We looked for the share of Cs replaced by K that brings the mean nearest-neighbour distance of Cs2TiAg2Te4 (P4_2/mcm) to 2.926 Å, with a tolerance of 0.003 Å, using r2SCAN in VASP. Our choice was restricted to the settings we could actually run, which were 0, 25, 50, 75 and 100 %.

At 25 %, the result is 2.952 Å. The value is above the target, but from a single run we do not know in which direction to move. A second run at 0 % gives 2.968 Å. Drawing a straight line through the last two results puts the target near 66 %, so we ran the closest available setting, 75 %, and got 2.926 Å. This is close enough to 2.926 Å, and we are done after three runs.